Finding a wanted defect formation energy among point defects in crystals that contain nitrogen

Which of 15 point defects in crystals that contain nitrogen has a defect formation energy of 3.2 eV, within 0.4 eV? Each candidate is calculated in turn. The calculations use PBE in VASP. The table below shows the outward shift of the neighbours for each candidate. These values come from earlier calculations.

```
candidate	crystal structure	defect	mean outward shift of neighbours (Å)
Al2GaInN4	I-4	In vacancy, cell of 31 atoms	0.27
GaAlN2	P3m1	N vacancy (next to 4 Ga), cell of 31 atoms	-0.06
Ti3TlN	Pm-3m	N vacancy, cell of 34 atoms	-0.04
Hf2CN	R-3m	C-on-N antisite, cell of 28 atoms	-0.01
WMo3N4	P-6m2	Mo vacancy (site 2 of 2), cell of 31 atoms	0.00
NiN2O6	Pa-3	O vacancy, cell of 35 atoms	-0.06
Ge2SnN4	Pm	Ge vacancy (site 4 of 4), cell of 27 atoms	0.05
Mg2SiSnN4	I-4	Si-on-Sn antisite, cell of 32 atoms	-0.28
InAlN2	P3m1	In vacancy (site 1 of 3), cell of 35 atoms	0.10
YSc2InN4	Pmm2	Y vacancy, cell of 31 atoms	0.13
Sc4AlN5	C2/m	Al-on-Sc antisite (site 1 of 2), cell of 30 atoms	-0.07
ScAlGaN3	Imm2	N vacancy (site 2 of 3), cell of 29 atoms	0.01
TaNb5N6	Pmm2	Nb vacancy (site 1 of 3), cell of 23 atoms	0.09
GaIn3N4	Pm	In-on-Ga antisite (site 2 of 2), cell of 32 atoms	0.15
Si3Ge3N8	R-3m	Si vacancy (6-fold site), cell of 27 atoms	0.14
```

Among point defects in crystals that contain nitrogen, a larger outward shift of the neighbours mostly goes with a higher defect formation energy. Earlier results show this. The choice of candidate follows from it. First candidate: the Si-on-Sn antisite in Mg2SiSnN4. The calculation gives -2.8 eV. This lies below the target. The search moves to a larger outward shift of the neighbours. The candidate is the N vacancy in GaAlN2 (-0.06 Å), and it gives 3.3 eV. The match is found. The search ends here, after two runs.